To identify which of 10 crystals that contain strontium has a bulk modulus of 69.3 GPa, within 5.0 GPa, candidates are calculated singly with SevenNet-l3i5 in SevenNet. The mean nearest-neighbour distance of each candidate is known from earlier calculations and is listed below.

| candidate | mean nearest-neighbour distance (Å) |
|---|---|
| Ba2SrZr2Nb2O12 (R-3m) | 2.181 |
| SrCa2As2 (P-3m1) | 3.010 |
| SrPbF4 (R-3m) | 2.544 |
| Sr3ZrNb2O9 (P-3m1) | 2.220 |
| Sr2RuBiO6 (C2/m) | 2.133 |
| Sr2HfPbO6 (Fm-3m) | 2.249 |
| Sr2Cd5Cu5 (P-6m2) | 2.771 |
| BaSrTi2O6 (R3m) | 2.058 |
| SrZrAg2Te4 (Cmm2) | 2.839 |
| SrMgHfTiO6 (Pmm2) | 2.004 |

The choice of candidates follows a trend seen in earlier results for crystals that contain strontium, where a larger mean nearest-neighbour distance mostly goes with a lower bulk modulus.

The first candidate is Ba2SrZr2Nb2O12, with a calculated bulk modulus of 161.3 GPa. Too high. Moving to a larger mean nearest-neighbour distance, the next candidate is SrZrAg2Te4 (2.839 Å), with a result of 19.1 GPa. Drawing a straight line through the two latest results gives a mean nearest-neighbour distance of roughly 2.607 Å. Among the candidates left, SrPbF4 (2.544 Å) is closest and gives 66.2 GPa. The result agrees with the target of 69.3 GPa within the tolerance. The search ends with this crystal.